The task is to find the share of Al replaced by Ga at which Sc4Al3InN8 (P2/m) has a maximum zone-centre vibration frequency of 709.5 cm⁻¹. A result within 4.0 cm⁻¹ counts. We use PBEsol in the unnamed code. We can only run the calculation at a fixed set of settings. These are 0, 33.3, 66.7 and 100 %.

We begin with a run at 0 %. It returns 729.5 cm⁻¹. We started at the extreme setting. The value was too high. So we can only move in one direction, and 33.3 % comes next. It gives 707.9 cm⁻¹. That meets the tolerance. No further runs are needed.